We wish to identify which of 14 crystals that contain lead comes within 0.10 eV of a band gap of 1.87 eV. Each candidate is calculated separately in SIESTA with WC.

The table below lists the formation energy of each candidate, as known from earlier calculations.

| candidate | structure | formation energy (eV/atom) |
|---|---|---|
| PbF2 | fluorite | -2.454 |
| PbTiO3 | cubic perovskite | -2.490 |
| Ca3PbO | Pm-3m | -1.734 |
| Li2PbO2 | C2/c | -1.494 |
| SrPb3 | Cu3Au type | -0.437 |
| HfPbO3 | Amm2 | -2.701 |
| HfTiPb2O6 | P4/mmm | -2.544 |
| Pb3TeSe2 | Immm | -0.535 |
| HfPbO3 | cubic perovskite | -2.687 |
| Pb2SO | Pmma | -0.706 |
| Sr2HfPbO6 | I4/m | -2.766 |
| CsPbBr2Cl | P4/mmm | -1.583 |
| Zr2HfPb3O9 | Pm | -2.647 |
| CdPbS2 | P3m1 | -0.511 |

Earlier results for crystals that contain lead show that those with a higher formation energy mostly have a smaller band gap. We use this trend to guide our choice.

For the first run we choose PbF2, and obtain 4.26 eV.

Because this is too high, the next run is for Pb2SO, a crystal with a higher formation energy (-0.706 eV/atom). It yields 0.00 eV.

From a straight line through the last two results we estimate a formation energy of about -1.473 eV/atom. The best match among the remaining crystals is Li2PbO2 (-1.494 eV/atom), for which we find 2.26 eV.

In summary, the search closes without a result. The results so far and the guiding rule point to a formation energy between -1.494 eV/atom and -0.706 eV/atom, but no untried candidate lies in that range. Across three runs, the closest value was 2.26 eV, obtained for Li2PbO2.